Search for the biaxial strain in the (100) plane that gives SrSnO3 (I4/mcm) a target volume per atom

For SrSnO3 (I4/mcm), the biaxial strain in the (100) plane is varied until the volume per atom equals 13.67 Å³ within 0.05 Å³. All runs use rigid-ion Morse in LAMMPS. Runs are restricted to the settings -3, -1.5, 0, +1.5 and +3 %.

At −3 %, the first result is 12.88 Å³.

The value so far is too low. Since stretching a crystal usually gives it more volume, 0 % was run next. It gave 13.38 Å³.

A straight line through the last two runs reaches the target at about +1.7 %. The nearest available setting, +1.5 %, gives 13.65 Å³.

This result lies within the tolerance, so no further runs are needed. Total: three runs.